The aim here is to find at which pressure the mean nearest-neighbour distance of ScAlGaInO6 (Cm) comes to 1.8900 Å, within 0.0010 Å. I answer this with PBE calculations in VASP. Calculations can be carried out only at the following settings: 0, 2.5, 5 and 7.5 GPa.

I started the search at 2.5 GPa, which gave 1.9043 Å.

The value obtained so far was too high. Since pressure usually brings the atoms closer together, I chose 5 GPa as the next setting, which gave 1.8969 Å.

A straight line through the last two runs reaches the target at about 7.3 GPa. The nearest available setting is 7.5 GPa, which gave 1.8900 Å.

This lies within the tolerance around the target of 1.8900 Å, so I ended the search after three runs.